Finding a crystal with a chosen band gap among crystals that contain indium

To find which of 9 crystals that contain indium has a band gap of 0.425 eV within 0.020 eV, I calculated the band gap for one candidate at a time with optB86b-vdW in VASP. From earlier calculations we already know the formation energy of each candidate:

```
candidate  structure  formation energy (eV/atom)
GaIn3           Cmmm                      0.0163
GaInS2         P-6m2                     -0.6601
GaIn2AsP2       P3m1                     -0.2364
GaInTeSe       P-3m1                     -0.3456
InNiAgPd        P3m1                      0.0357
GaInTe2        P-6m2                     -0.2880
InTlS2          I222                     -0.4374
AlInSbP         P3m1                     -0.1374
GaInSe2        P-6m2                     -0.5051
```

Among crystals that contain indium, a higher formation energy has mostly gone together with a smaller band gap in earlier results, and we can use that to pick candidates.

1. The first candidate is InTlS2, and its band gap comes out at 0.259 eV.
2. That is too low, so the next candidate should have a lower formation energy: GaInSe2, with -0.5051 eV/atom. It gives 0.425 eV.

So this crystal is the one, found after two runs.